We look for the strain along [001] under uniaxial stress at which TiWGe2 (Pmm2) has a volume per atom of 15.557 Å³, within 0.007 Å³. The runs use r2SCAN in GPAW. Calculations exist for -2.25, -1.5, -0.75 and 0 % and for no other settings.

At 0 %, the first run gives 15.649 Å³. The current value is too high, and stretching a crystal usually gives it more volume. We therefore try -1.5 % and get 15.557 Å³. The value is close enough. The search ends after two runs.